The aim is to set the strain along [0001] under uniaxial stress so that Cs2PtC2 (P-3m1) reaches a mean nearest-neighbour distance of 2.233 Å, to within 0.002 Å. Calculations with PBEsol in VASP are used for this. Only a fixed set of settings is allowed: 0, +1.5, +3 and +4.5 %.

A first calculation at 0 % gives 2.214 Å. The result so far is too low. Physics gives a guide here: stretching a crystal usually moves its atoms apart. Following it, we choose +1.5 % and obtain 2.222 Å.

A linear estimate from the last two points puts the target near +3.6 %. We run at +3 %, the closest setting on offer, and get 2.230 Å. The change was in the right direction but too small. At +4.5 %, further along, we get 2.239 Å. We stop here with no setting found. Between the neighbours +3 % and +4.5 %, the results straddle 2.233 Å. Neither is within the tolerance. +3 % is nearest, giving 2.230 Å. A straight line through both results hits the target at around +3.5 %.

For reference, the runs are set out below in the order in which they were done.

| strain (%) | mean nearest-neighbour distance (Å) |
|---|---|
| 0 | 2.214 |
| 1.5 | 2.222 |
| 3 | 2.230 |
| 4.5 | 2.239 |